Screening of crystals of space group P3m1 for density

The search seeks, among 11 crystals of space group P3m1, one with a density of 4.160 g/cm³ to within 0.100 g/cm³, calculating each candidate in turn with PBE in SIESTA.

The table lists the known mean atomic mass of every candidate.

```
candidate,mean atomic mass (u)
Hg4SeS3,122.19
WSnC2,81.64
ZnCdSe2,83.93
Ge4SnC3,55.66
MgCdTe2,97.98
CuAuI2,128.58
CdSnP2,73.27
Mg2Mn4SeS5,42.30
MgZnGe2O4,37.37
Mg2Hg4SeS5,90.85
Al3In3PN5,43.87
```

Among crystals of space group P3m1, a higher mean atomic mass has mostly gone with a higher density in earlier results. The choice of candidates follows this rule. The first calculation, of ZnCdSe2, yields 5.289 g/cm³. Too high, so the search turns to a lower mean atomic mass, choosing Ge4SnC3 (55.66 u), which gives 5.576 g/cm³. Against the rule of thumb, Ge4SnC3 lies further from the target, a sign that mean atomic mass is not all that counts. To lower the result, MgZnGe2O4, with a lower mean atomic mass of 37.37 u, is calculated next: 4.224 g/cm³. This crystal meets the criterion, and the search concludes after three runs.